### The band gap of crystals of two elements: a search for a given value

Among 15 crystals of two elements, a crystal with a band gap of 7.3 eV within 0.2 eV is sought. The candidates are calculated one after another with r2SCAN+D3(BJ) in VASP 6.6.1.

Known values of the mean atomic mass for the candidates are collected in the following table.

```
candidate    structure  mean atomic mass (u)
PtSe2        CdI2 type                117.67
MgI2         CdI2 type                 92.70
BH3             P2_1/c                  3.46
MoTe2           P2_1/m                117.05
SiO2            I4_122                 20.03
SnSe2        CdI2 type                 92.22
MoS2          P6_3/mmc                 53.36
H4C                 P1                  3.21
ZnS        zinc blende                 48.72
MgS        zinc blende                 28.18
SiO        zinc blende                 22.04
SnSe              Pnma                 98.84
PbS        zinc blende                119.63
KBr          rock salt                 59.50
In3As        ReO3 type                104.85
```

Earlier results for crystals of two elements show that those with a higher mean atomic mass mostly have a smaller band gap. This trend was used to guide the choice of candidates.

A value of 5.6 eV is found for the first candidate, SiO2. The value is too low, and H4C, having a lower mean atomic mass of 3.21 u, is therefore examined. It gives 7.2 eV. This crystal meets the target within the tolerance and is thus the one being looked for.